Among 13 crystals of two elements, we seek one whose Young's modulus is 231.85 GPa within 10.00 GPa, calculating candidates one by one with r2SCAN in VASP 6.6.1.

From earlier work, the mean nearest-neighbour distance is available for each of the candidates, and is collected in the following table.

| candidate | structure | mean nearest-neighbour distance (Å) |
|---|---|---|
| LaB6 | Pm-3m | 1.859 |
| Ni3Au | Cu3Au type | 2.591 |
| SnTe2 | Fd-3m | 2.968 |
| BiF3 | ReO3 type | 2.260 |
| TaSe4 | P4/mcc | 2.576 |
| V2Sn | I4/mmm | 2.644 |
| MoP | Pnma | 2.456 |
| MgTe | wurtzite | 2.797 |
| ZrO2 | P2_1/c | 2.089 |
| YBr3 | ReO3 type | 2.781 |
| V2Ga | I4/mmm | 2.569 |
| AlP | WC type | 2.550 |
| Ta2N | P-31m | 2.149 |

Among crystals of two elements, a larger mean nearest-neighbour distance has generally gone together with a lower Young's modulus in earlier results. The search makes use of this.

The first candidate is YBr3, whose Young's modulus comes out at 39.68 GPa. The next candidate, BiF3, has a smaller mean nearest-neighbour distance, namely 2.260 Å, since the last result was too low. Its value is 67.26 GPa. To raise the result, a candidate with a smaller mean nearest-neighbour distance is needed, and LaB6 (1.859 Å) is calculated next, giving 333.27 GPa. A linear estimate places the target at a mean nearest-neighbour distance of about 2.012 Å, and the remaining candidate nearest to it is ZrO2, whose mean nearest-neighbour distance is 2.089 Å. Its result is 237.50 GPa. The target of 231.85 GPa is matched to within the tolerance, and the search among the crystals stops here.